### Target mean nearest-neighbour distance for GaAsTeSe2 (single layer): search over biaxial strain in its plane

The aim is to find the biaxial strain in its plane at which the mean nearest-neighbour distance of GaAsTeSe2 (single layer) reaches 2.6307 Å, within 0.0009 Å. This is determined by calculations with PBEsol in GPAW. Runs can be performed at 0, +1.5, +3 and +4.5 %, and at no other setting.

Run 1 is made at 0 % and gives 2.6147 Å. It is known that stretching a crystal usually moves its atoms apart. As the value was too low, the search moved to +1.5 %, and the result was 2.6244 Å. A straight line through the last two runs reaches the target at about +2.5 %. The nearest available setting is +3 %, which gives 2.6302 Å. This is within the tolerance, and the search was stopped after three runs.

The table below lists all runs described above, in the order in which they were made.

| strain (%) | mean nearest-neighbour distance (Å) |
|---|---|
| 0 | 2.6147 |
| 1.5 | 2.6244 |
| 3 | 2.6302 |